Searching crystals that contain zinc for a chosen effective hole mass

The goal here is to find, among 12 crystals that contain zinc, a crystal with an effective hole mass of 0.72 mₑ, within 0.03 mₑ. Each candidate is calculated separately with HSE06 in VASP. For the structure relaxation, PBEsol was used, which is not the method behind the values shown here. The table below collects the minimum direct gap of the candidates, taken from earlier calculations.

```
candidate	minimum direct gap (eV)
Zn4Te2SeS (Cm)	1.922
Zn6TeS5 (P31m)	2.964
ZnCd3Te4 (P-43m)	1.743
Zn3CdSe2S2 (Cmm2)	2.436
MgZnO2 (I-42d)	3.724
ZnCd3Se4 (P-43m)	1.734
TiZnN2 (I-42d)	3.716
ZnCd3S4 (P-43m)	2.420
Mg2ZnCdTe4 (Cm)	2.371
Mg2ZnPbTe4 (Cm)	2.208
Mg2ZnHgTe4 (Cm)	1.752
MgZn3Se2S2 (Cmm2)	2.984
```

Among crystals that contain zinc, earlier results suggest that the effective hole mass is mostly larger when the minimum direct gap is larger. The search makes use of this trend.

For Mg2ZnCdTe4, the first candidate, the calculated effective hole mass is 0.40 mₑ.

Too low. The next choice is MgZn3Se2S2, with a larger minimum direct gap of 2.984 eV, and it yields 0.43 mₑ.

The value lies below the target. We therefore choose a crystal with a larger minimum direct gap, namely TiZnN2 (3.716 eV), which gives 0.92 mₑ.

The search ends without finding the crystal. As the rule guiding the search and the results so far suggest, its minimum direct gap should be between 2.984 eV and 3.716 eV. No candidate that has not yet been tried lies in this interval. Of the crystals computed, TiZnN2 gave the closest value, 0.92 mₑ.